# Selecting from crystals of space group P-4m2 by maximum zone-centre phonon frequency without LO shift

Out of 13 crystals of space group P-4m2, one with a maximum zone-centre phonon frequency without LO shift of 345.4 cm⁻¹ is sought, within 20.0 cm⁻¹. Each candidate is calculated in turn with RPBE in SIESTA.

Previous calculations provide the mean nearest-neighbour distance for all candidates:

| candidate | mean nearest-neighbour distance (Å) |
|---|---|
| AlSbP2 | 2.50 |
| NbSiC2 | 1.99 |
| Al2PN | 2.09 |
| In2SbAs | 2.80 |
| HfSiC2 | 2.02 |
| Hg4TeS3 | 2.64 |
| ZrGe2Sn | 2.72 |
| MoSiC2 | 1.96 |
| GaAlSb2 | 2.73 |
| Ge2SnPb | 2.78 |
| TaSiC2 | 1.99 |
| B2PN | 1.75 |
| AlInP2 | 2.46 |

The search relies on a trend seen in earlier results for crystals of space group P-4m2. Those with a larger mean nearest-neighbour distance mostly have a lower maximum zone-centre phonon frequency without LO shift.

The first calculation, for B2PN, gives 912.0 cm⁻¹. Since the value is too high, ZrGe2Sn is chosen next for its larger mean nearest-neighbour distance, 2.72 Å. It gives 216.7 cm⁻¹. Joining the last two results by a straight line suggests a mean nearest-neighbour distance of about 2.54 Å. AlSbP2, at 2.50 Å, is the nearest remaining candidate and gives 372.9 cm⁻¹. Too high. The search moves to a larger mean nearest-neighbour distance and takes Hg4TeS3 (2.64 Å). Its result is 264.2 cm⁻¹. No match was found. Judging by the results so far and the rule behind the search, the mean nearest-neighbour distance of the wanted crystal should lie between 2.50 Å and 2.64 Å. No candidate left to try has a mean nearest-neighbour distance in that interval. The closest was AlSbP2, at 372.9 cm⁻¹.